## Crystals that contain hafnium: selection of a candidate by formation energy

Calculations with SevenNet-0, performed in SevenNet 0.13.0 for one candidate at a time, are used to find which of 13 crystals that contain hafnium has a formation energy of -1.4012 eV/atom to within 0.1000 eV/atom. Earlier calculations provide the mean nearest-neighbour distance for every candidate, as given in the following table.

| candidate | mean nearest-neighbour distance (Å) |
|---|---|
| ZrHfTi2Si4 (Pm) | 2.541 |
| ZrHf2SnO8 (I-42m) | 2.048 |
| Hf2NbN3 (Immm) | 2.217 |
| Ba3Hf2TaO9 (P4/mmm) | 2.257 |
| HfTi3O8 (I-42m) | 1.910 |
| Y2HfGeO7 (Cm) | 1.926 |
| La2HfCuS6 (Fm-3m) | 2.560 |
| HfSiSn2O8 (Immm) | 1.925 |
| Zr2HfTiSi8 (Cm) | 2.554 |
| Ca2ZrHfO6 (I4/m) | 2.159 |
| Hf2Ti2NbC5 (Imm2) | 2.235 |
| ZrHfWMo3 (R3m) | 2.836 |
| SrMgHf2O6 (I-42m) | 2.152 |

In earlier results for crystals that contain hafnium, the crystals with a larger mean nearest-neighbour distance mostly also have a higher formation energy. The search makes use of this. The first calculation, for HfTi3O8, gives -3.1190 eV/atom. As the result falls short of the target, the next candidate should have a larger mean nearest-neighbour distance. Ba3Hf2TaO9, at 2.257 Å, is chosen and yields -3.2516 eV/atom. Against the expected tendency, Ba3Hf2TaO9 gives a value further from the target. This shows that the mean nearest-neighbour distance alone does not determine the outcome, and the search proceeds. Since the result is too low, the search moves to a larger mean nearest-neighbour distance. The candidate ZrHfWMo3, whose mean nearest-neighbour distance is 2.836 Å, gives -0.2633 eV/atom. A linear estimate from the two latest results gives a mean nearest-neighbour distance of approximately 2.616 Å. Of the candidates not yet calculated, La2HfCuS6 lies nearest at 2.560 Å, and it yields -1.3380 eV/atom. Accordingly, this is the crystal sought, and the search is concluded.